## In search of the right strain along [100] under uniaxial stress: the Fermi velocity of Al3Co (P4/mmm)

Using WC in FLEUR MaX-R8.1, I looked for the strain along [100] under uniaxial stress at which the Fermi velocity of Al3Co (P4/mmm) equals 5.42 ×10⁵ m/s to within 0.02 ×10⁵ m/s. I used crystal structures that had already been relaxed with PBE. I could only run the calculations at -1.2, 0, +1.2 and +2.4 %, so the answer has to come from those settings.

I began with 0 %, which gives 5.77 ×10⁵ m/s. The value is above the target. With only one point I cannot yet tell the direction, so my second run is at +1.2 %, giving 5.63 ×10⁵ m/s. Drawing a straight line through the last two results, I expect the target near +3.0 %. I ran the closest available setting, +2.4 %, and got 5.43 ×10⁵ m/s. That result lies within the tolerance, so three runs were all it took.